For LuNbO4 (P-4m2), the pressure is varied until the calculated change in volume per atom equals -6.282 % within 0.300 %. All runs use PBEsol in GPAW. Calculations are available only at the following settings: 4, 8, 12 and 16 GPa.

The first run, at 8 GPa, gives -3.876 %. Since the result exceeds the target and the direction is not yet known, a further run is made at 4 GPa, giving -2.056 %.

Using a linear estimate from the last two runs, the target lies at about 13.3 GPa. The nearest available setting, 12 GPa, gives -5.512 %. As the last step was in the right direction but too small, the setting is advanced to 16 GPa. The result is -6.992 %. No setting is found. The target of -6.282 % falls between the results of 12 GPa and 16 GPa, which are adjacent settings, and neither is within the tolerance. The result for 16 GPa, -6.992 %, is the closer of the two. Linear interpolation gives about 14.1 GPa as the setting that would meet the target.

A summary of the runs, arranged in the order in which they were made, is given in the following table.

\begin{tabular}{lr}
\hline
pressure (GPa) & change in volume (\%) \\
\hline
8 & -3.876 \\
4 & -2.056 \\
12 & -5.512 \\
16 & -6.992 \\
\hline
\end{tabular}